The question for CdHgTeS (P3m1) is at which biaxial strain in the (0001) plane its in-plane stress reaches 1.6 GPa, within 0.2 GPa. We answer it with PBEsol calculations in GPAW. Only the settings -2, -1, +1 and +2 % are available for runs.

A first run at −2 % yields −1.6 GPa. Our current value was too low. Physics helps here: more stretching needs more tensile stress. That fixes the side of the next setting, −1 %, and the run there gave −0.8 GPa.

A straight line through the last two runs reaches the target at about +2.0 %. The nearest setting available is +2 %, and it gives 1.5 GPa. This result is inside the tolerance, so the search is complete.

The following table gives every run from this report, listed in the order in which it was done.

| strain (%) | in-plane stress (GPa) |
|---|---|
| −2 | −1.6 |
| −1 | −0.8 |
| 2 | 1.5 |